### Li4Ag2BiSb (P4/nmm): volume per atom against strain along [100] under uniaxial stress

The goal is a volume per atom of 17.780 Å³ for Li4Ag2BiSb (P4/nmm), within 0.006 Å³. The setting varied is the strain along [100] under uniaxial stress. Calculations use PBEsol in VASP. Runs are possible only at the following settings: -1, -0.5, 0, +0.5 and +1 %.

The starting setting is +0.5 %. The calculated value there is 17.756 Å³. The current value is too low. It is known that stretching a crystal usually gives it more volume. The search therefore moves to +1 %, which gives 17.782 Å³.

This meets the tolerance. The workflow ends the search. From the runs, the setting for exactly 17.780 Å³ is estimated at about +0.962 % by interpolation.